Question: which of 9 crystals that contain sulfur has an effective electron mass of 0.227 mₑ, within 0.020 mₑ? Effective electron mass was calculated one candidate at a time with r2SCAN+D4 in the unnamed code.

The table lists the band gap for each candidate, from previous calculations.

| candidate | band gap (eV) |
|---|---|
| Al4Se3S (P3m1) | 1.641 |
| ZnGa2CdCu2S6 (P1) | 0.867 |
| Cu8SeSO2 (F-43m) | 1.475 |
| K3SI (R3) | 2.243 |
| Cd5SeS4 (R3m) | 1.206 |
| Zn2AlAgSO3 (Cm) | 1.021 |
| Bi4Se3S3 (P2/m) | 0.844 |
| Cs6TeSF2 (Fm-3m) | 2.640 |
| CsS2O6 (R-3m) | 1.245 |

For crystals that contain sulfur, previous results show a trend: larger band gap, mostly larger effective electron mass. The choice of candidates follows it. I started with Al4Se3S. Result: 0.739 mₑ. Too high, so next a crystal with a smaller band gap: Bi4Se3S3 (0.844 eV), which gives 0.196 mₑ. Fitting a line through the last two results gives a band gap of roughly 0.890 eV. Of the remaining crystals, ZnGa2CdCu2S6 comes closest with 0.867 eV, and gives 0.168 mₑ. For ZnGa2CdCu2S6 the value moved away from the target. The tendency with band gap does not hold here. Since the value is too low, a larger band gap is needed. Zn2AlAgSO3, with 1.021 eV, gives 0.238 mₑ. This crystal meets the target within the tolerance. Total: four runs.